The aim is to find the biaxial strain in the (100) plane at which the density of CdSn2Pb3Te6 (Amm2) reaches 7.44 g/cm³, to within 0.03 g/cm³. This is determined from calculations with PBE in CP2K. Calculations are available only at -3, -2, -1 and 0 %.

The search begins at 0 %, which gives 7.09 g/cm³. At this stage the result is too low. It is known that stretching a crystal usually lowers its density, so the search moved to -2 %, which gave 7.36 g/cm³.

The last two runs, joined by a straight line, reach the target at approximately -2.6 %. The next run is therefore at -3 %, which gives 7.50 g/cm³. The search ends without a match. Settings -3 % and -2 % are neighbours whose results bracket 7.44 g/cm³, yet both fall outside the tolerance. Of the two, -3 % comes closest at 7.50 g/cm³. Linear interpolation puts the target at roughly -2.6 %.